We search 11 antimony-doped crystals for one with a substitution energy of 1.9 eV to within 0.1 eV, computing each candidate in turn with rev-vdW-DF2 in Quantum ESPRESSO.

The table lists the change in volume per atom for every candidate, taken from previous calculations.

```
candidate   crystal structure                      defect  change in volume (%)
TiPbSe2S2                P3m1  Sb-doped, cell of 24 atoms                 -0.15
BiSe                    P-3m1  Sb-doped, cell of 36 atoms                 -0.33
TaWTe2Se2                P3m1  Sb-doped, cell of 24 atoms                  0.52
NbMoSe2S2               P-6m2  Sb-doped, cell of 24 atoms                  3.57
TaMoTe2S2               P-6m2  Sb-doped, cell of 24 atoms                  5.84
NbWMo2Se8                Pmm2  Sb-doped, cell of 24 atoms                  1.50
W4Te7Se                  P3m1  Sb-doped, cell of 36 atoms                  2.74
TiMoTe2S2                P3m1  Sb-doped, cell of 24 atoms                  2.36
Mo4Te7Se                 P3m1  Sb-doped, cell of 36 atoms                 -1.01
WMoTe3S                 P-3m1  Sb-doped, cell of 36 atoms                 -0.56
Mo4Te3SeS4               P3m1  Sb-doped, cell of 36 atoms                 -0.63
```

Among antimony-doped crystals, previous calculations indicate that those with a larger change in volume per atom tend to have a higher substitution energy. The search uses this trend.

We start with Sb-doped TaWTe2Se2, which gives 1.7 eV. Since the value lies below the target, we choose Sb-doped NbWMo2Se8, a crystal with a larger change in volume per atom (1.50 %). It returns 1.9 eV. After two runs, this crystal is identified as the one sought.